Among 15 crystals that contain molybdenum, one with a density of 5.10 g/cm³ is sought. The tolerance is 0.40 g/cm³. Calculations run one by one with SIESTA and PBE. Already known for all candidates is the mean atomic mass. It appears in the table.

| candidate | mean atomic mass (u) |
|---|---|
| IrMo (CsCl type) | 144.09 |
| NiIr2Mo2Si4 (P3m1) | 83.04 |
| CoNiIrMo (Pmmm) | 101.45 |
| W2MoC3 (P-6m2) | 83.28 |
| NbMoSi2Ge2 (F222) | 65.05 |
| IrMoO5 (Amm2) | 52.60 |
| ReMoN2O2 (Pc) | 57.03 |
| Au3Mo (Fm-3m) | 171.72 |
| VMoP2 (P3m1) | 52.21 |
| MoSiC2 (P-4m2) | 37.01 |
| TiMoN (P3m1) | 52.61 |
| W3Mo2 (Fmmm) | 148.68 |
| Co2CuMo (P4/mmm) | 69.34 |
| TaNbMo3 (R3m) | 112.34 |
| HfMo2 (cubic Laves) | 123.46 |

This search draws on earlier results for crystals that contain molybdenum. In those, the density was mostly higher when the mean atomic mass was higher. The next candidate is chosen accordingly.

The calculation for VMoP2 comes first. Its density is 6.15 g/cm³. The target is lower. Hence MoSiC2 is tried, whose mean atomic mass is lower at 37.01 u. Its value is 5.12 g/cm³. This crystal is the one that was looked for.